### Tuning the density of Ga2AsP (Pmn2_1) by biaxial strain in the (001) plane

This run series determines the biaxial strain in the (001) plane at which the density of Ga2AsP (Pmn2_1) reaches 4.68 g/cm³, within 0.01 g/cm³. Each run is a PBEsol calculation in Quantum ESPRESSO 7.5. Only the settings -1, 0, +1 and +2 % are available for runs.

The search starts at +1 %. The result is 4.72 g/cm³.

The current value is too high. It is known that stretching a crystal usually lowers its density. The search therefore moves to +2 %, which gives 4.67 g/cm³.

The target of 4.68 g/cm³ is reached within the tolerance. The search stops after two runs.

From the runs, the setting for exactly 4.68 g/cm³ is estimated at about +1.80 % by interpolation.